Search over biaxial strain in the (111) plane for a target density of CdS (zinc blende)

For CdS (zinc blende), the biaxial strain in the (111) plane is varied until the density is within 0.010 g/cm³ of 4.832 g/cm³. All runs use Stillinger-Weber in LAMMPS. Calculations are available only at -1, 0, +1 and +2 %.

The search starts at +2 %, which gives 4.689 g/cm³. +1 % is chosen next. The value so far is too low, and stretching a crystal usually lowers its density. The run with +1 % gives 4.758 g/cm³. A straight line through the last two runs reaches the target at about −0.1 %. The nearest available setting is 0 %, which gives 4.830 g/cm³. This is within the tolerance, and the search ends.